Crystals that contain vanadium: screening for a given elastic constant C44

Among 11 crystals that contain vanadium, I wanted one with an elastic constant C44 of 115.80 GPa, to within 4.00 GPa. The elastic constant C44 was calculated with PET-OMat-S in UPET for one candidate at a time.

The table below gives the formation energy of each candidate, taken from earlier calculations.

| candidate | structure | formation energy (eV/atom) |
|---|---|---|
| VRuSb | half-Heusler | −0.2044 |
| TiTaVC3 | I4mm | −0.6681 |
| Zr2VMn4W | R-3m | −0.0913 |
| Ta2VN3 | P-6 | −1.0657 |
| TiVMo2N4 | P-6m2 | −0.9663 |
| VMnSbAs | P3m1 | −0.1344 |
| V2FePd | P4/mmm | −0.1611 |
| Ta4VN5 | P-6m2 | −1.1720 |
| VCo4Ni5 | P4/mmm | 0.0760 |
| V2PN | R-3m | −0.8441 |
| VCoSi | half-Heusler | −0.5445 |

Earlier results for crystals that contain vanadium show that those with a higher formation energy mostly have a lower elastic constant C44. I used this to guide the choice.

1. The first candidate is VRuSb, and its elastic constant C44 comes out as 34.39 GPa.
2. Below the target, so I went to a lower formation energy. TiVMo2N4 (−0.9663 eV/atom) gives 181.79 GPa.
3. Linear estimate: formation energy of about −0.6252 eV/atom. Nearest candidate left: TiTaVC3 (−0.6681 eV/atom), result 160.01 GPa.
4. Too high. I moved to VCoSi, whose formation energy is higher at −0.5445 eV/atom, and got 97.23 GPa.

After four runs, the search ends without a match. Going by the results so far and the rule I used to pick candidates, the crystal I am after should have a formation energy between −0.6681 eV/atom and −0.5445 eV/atom, but none of the untried candidates falls in that range. The closest I got was VCoSi, at 97.23 GPa.